# Selection of a crystal by volume per atom from crystals of three elements

The target was a volume per atom of 26.49 Å³, within 0.60 Å³, among 12 crystals of three elements. Calculations used PET-MAD-S 1.6 in UPET 0.3.1, one candidate at a time.

Each candidate's mean atomic mass was available in advance and is tabulated here.

| candidate | structure | mean atomic mass (u) |
|---|---|---|
| CdPbP2 | R3m | 95.39 |
| GaBBi2 | P3m1 | 124.62 |
| AlWMo2 | Imm2 | 100.68 |
| InAuSe2 | R3m | 117.43 |
| LiIn2Rh | Heusler | 84.87 |
| HfTi3Si8 | Amm2 | 45.56 |
| TiTaC2 | Pmmn | 63.21 |
| Si6GeSn3 | R3m | 59.73 |
| Hf2Ti3N5 | C2/m | 57.06 |
| Si4Ge3Sn | P2_1/m | 56.12 |
| LaCo2B2 | I4/mmm | 55.68 |
| LaTaO4 | P-4m2 | 63.98 |

The search drew on earlier results for crystals of three elements, in which a higher mean atomic mass mostly coincided with a larger volume per atom.

1. The first candidate was LaTaO4, with a calculated volume per atom of 12.44 Å³.
2. Since the value fell short of the target, GaBBi2 was chosen for its higher mean atomic mass of 124.62 u. Its result was 26.23 Å³.

This crystal met the target, so the search stopped here.